In this exercise we ask at which biaxial strain in the (100) plane the volume per atom of GeS (Pnma) reaches 20.319 Å³, within 0.030 Å³. We answer it with rev-vdW-DF2 calculations in VASP 6.6.1. Keep in mind that results can be obtained for -1.5, -1, -0.5 and 0 % only, so those are the settings we can check.

We start at 0 %. The result is 20.825 Å³. The value so far is too high. Since stretching a crystal usually gives it more volume, the next setting should be −0.5 %. It gives 20.644 Å³. Drawing a straight line through the last two points, we expect the target near −1.40 %. We run the closest setting, −1.5 %, and get 20.305 Å³. That is within the tolerance of the target, so no further runs are needed.